## A target band gap among crystals that contain sodium

Here there are 9 crystals that contain sodium, and the goal is the one whose band gap comes to 3.6 eV, within 0.1 eV. Each candidate is calculated separately with B3LYP, using the unnamed plane-wave code. The geometries used here come from an earlier relaxation with PBEsol.

Each candidate's mean atomic mass is already available, as listed here:

| candidate | structure | mean atomic mass (u) |
|---|---|---|
| NaInS2 | R-3m | 50.5 |
| NaAgSe | P4/nmm | 69.9 |
| Na2In3AgS6 | C2/m | 57.6 |
| Na2NiO2 | Immm | 27.3 |
| NaCoO2 | R-3m | 28.5 |
| BaNaP | P-62m | 63.8 |
| CsNaSe | P4/nmm | 78.3 |
| Na2SO4 | Fddd | 20.3 |
| NaLiGa2Se4 | C222_1 | 60.7 |

So, going by earlier results for crystals that contain sodium, a higher mean atomic mass mostly means a smaller band gap, and that is how the candidate is chosen. First up is NaAgSe, which gives 1.4 eV. The value is too low. The next choice is therefore NaInS2, which has a lower mean atomic mass of 50.5 u, and its result is 3.1 eV. We're below the target, so we pick Na2NiO2, whose mean atomic mass of 27.3 u is lower. That gives 3.6 eV. That matches the target of 3.6 eV, so this is the crystal the search was after.